# Locating a target transverse speed of sound among crystals that contain germanium

The search concerns 12 crystals that contain germanium, of which one with a transverse speed of sound of 2.964 km/s (within 0.100 km/s) is wanted. Each transverse speed of sound is calculated separately with r2SCAN in VASP 6.6.1. The volume per atom of each candidate is known from earlier calculations and is listed below.

```json
[
  {"candidate": "GeO2", "structure": "P4_2/mnm", "volume per atom (Å³)": 9.35},
  {"candidate": "MgGeN2", "structure": "P3m1", "volume per atom (Å³)": 11.94},
  {"candidate": "Hf2SiGeO8", "structure": "I-4m2", "volume per atom (Å³)": 11.11},
  {"candidate": "Si2GeC3", "structure": "P6_3mc", "volume per atom (Å³)": 10.85},
  {"candidate": "Mg2Ge", "structure": "Pnma", "volume per atom (Å³)": 19.83},
  {"candidate": "Sc2Al4FeGe2", "structure": "I4/mmm", "volume per atom (Å³)": 16.94},
  {"candidate": "MnCoRhGe", "structure": "F-43m", "volume per atom (Å³)": 12.82},
  {"candidate": "BeAg2GeS4", "structure": "I-42m", "volume per atom (Å³)": 19.73},
  {"candidate": "Ni2AgGe", "structure": "Heusler", "volume per atom (Å³)": 12.91},
  {"candidate": "SiGe7", "structure": "P-43m", "volume per atom (Å³)": 22.51},
  {"candidate": "CuGePF", "structure": "P4/mmm", "volume per atom (Å³)": 14.62},
  {"candidate": "GeSnO4", "structure": "P-42_1m", "volume per atom (Å³)": 10.70}
]
```

It is known from earlier results for crystals that contain germanium that the transverse speed of sound is mostly lower when the volume per atom is larger. The search is directed accordingly.

The first candidate is CuGePF, for which a transverse speed of sound of 3.148 km/s is obtained. As the value is too high, Sc2Al4FeGe2 is calculated next, its volume per atom being larger at 16.94 Å³. The result is 3.771 km/s. For Sc2Al4FeGe2, the value departs from the target against expectation. Evidently more than the volume per atom matters, and further candidates are calculated. Since the target has been exceeded, Mg2Ge is chosen for its larger volume per atom of 19.83 Å³, and it gives 2.946 km/s. The target value of 2.964 km/s is reached with this crystal, after three runs in total.